Target: volume per atom of TiTaAl6 (C2/m) equal to 15.687 Å³ (tolerance 0.040 Å³). Varied: biaxial strain in the (001) plane. Method: PET-OMat-S, UPET. The data set contains runs at -2, -1, 0, +1 and +2 % and at no other settings.

Run 1: −2 %, result 15.486 Å³. The current value is too low. Since stretching a crystal usually gives it more volume, the next setting is −1 %, which gives 15.703 Å³. This is within the tolerance, and the search ends. Interpolating between the calculated points gives about −1.07 % for exactly 15.687 Å³.